# Choosing the pressure that gives ZrAl4C4 (P-3m1) a wanted lattice parameter a

The question is at which pressure the lattice parameter a of ZrAl4C4 (P-3m1) reaches 3.3064 Å, within 0.0030 Å. Calculations with MACE-MPA-0 in MACE answer it. Calculations are available only at 0, 4, 8, 12 and 16 GPa.

We begin with a run at 16 GPa. This gives 3.2784 Å. The last value was too low. It is known that pressure usually shortens the lattice parameters. We therefore try 8 GPa. With this setting the result is 3.3066 Å. That meets the target of 3.3064 Å. No further runs are needed. If we interpolate between the runs, exactly 3.3064 Å corresponds to about 8.06 GPa.